## Setting the uniaxial stress of RuBiO3 (R3c) by strain along [0001] under uniaxial stress

Target: a uniaxial stress of −1.755 GPa for RuBiO3 (R3c), within 0.100 GPa. Setting: strain along [0001] under uniaxial stress. Method: PBE in Quantum ESPRESSO 7.5. For this, the options are -1.5, -0.75, +0.75 and +1.5 %, with nothing outside that list.

The search opens with a run at −0.75 %. The result is −0.776 GPa. The current value is too high. It is known that more stretching needs more tensile stress, so −1.5 % is the sensible next setting. It gives −1.704 GPa. Close enough to −1.755 GPa, so no further runs are needed.